Which strain along [11-20] under uniaxial stress gives BN (P-6m2) a uniaxial stress of -12.852 GPa within 2.000 GPa? Runs with GFN1-xTB in tblite answer this. Runs are possible only at -3, -1.5, +1.5 and +3 %.

At +3 %: 21.524 GPa. It is known that more stretching needs more tensile stress. With the value too high, this favours +1.5 %, which gives 11.149 GPa.

The last two runs, joined by a straight line, put the target near -2.0 %. At -1.5 %, the closest setting available: -11.924 GPa. The search is complete after three runs, as this result lies within tolerance.